The aim is to find the biaxial strain in the (0001) plane at which AlInP2 (R3m) has a strain normal to the plane of −0.96 %, within 0.10 %. Method: PET-OMat-S in UPET. The search is limited to -2, -1, +1 and +2 %, as runs at other settings are not possible.

The search starts at −2 %, with a result of 1.09 %.

So far the result is too high. Because a crystal that is stretched in a plane usually gets thinner across it, the search moves to −1 %, which gives 0.53 %.

The last two results, joined by a straight line, hit the target at about +1.7 %. A run at +2 %, the nearest setting, gives −1.01 %.

This meets the target of −0.96 % within the tolerance, and the search ends after three runs.

For reference, the runs above are listed here in the order they were done.

```
strain (%)	normal strain (%)
-2	1.09
-1	0.53
2	-1.01
```